This search determines which of 8 films that contain lead reaches a surface energy of 0.418 J/m² within 0.040 J/m². The surface energy is obtained with r2SCAN+rVV10 in the unnamed plane-wave code, for one candidate per run. For each candidate, the mean nearest-neighbour distance from earlier calculations is as follows.

```
candidate         crystal structure    film  mean nearest-neighbour distance (Å)
Pb3SeS2(010)                   Immm   9.0 Å                               2.9061
Si3PbC4(11-20)                 P3m1   8.1 Å                               1.8390
Sn3PbO8(010)                   Cmmm  10.4 Å                               2.0340
Pb5Te3Se2(11-20)               R-3m   4.5 Å                               2.9262
PbSe(110)                 rock salt   8.8 Å                               2.8517
PbO2(010)                      Pbcn   5.9 Å                               2.1014
Ti3Pb2O8(110)                  C2/m  16.0 Å                               1.9570
CdPbTe2(11-20)                 R-3m   4.5 Å                               2.8496
```

For films that contain lead, earlier results indicate that mean nearest-neighbour distance and surface energy mostly move in opposite directions: a larger mean nearest-neighbour distance goes with a lower surface energy. This relation is used to select candidates. Starting with Ti3Pb2O8(110), the calculation yields a surface energy of 0.766 J/m². Above target. Selecting a larger mean nearest-neighbour distance: PbO2(010), mean nearest-neighbour distance 2.1014 Å, result 1.235 J/m². PbO2(010) moves the result in the wrong direction. The rule based on mean nearest-neighbour distance does not hold in this case, and the search is continued. To lower the result, Pb3SeS2(010) is chosen, whose mean nearest-neighbour distance is larger (2.9061 Å). Its value is 0.411 J/m². The result agrees with the target of 0.418 J/m² within the tolerance. This crystal is therefore the one sought, found after three runs.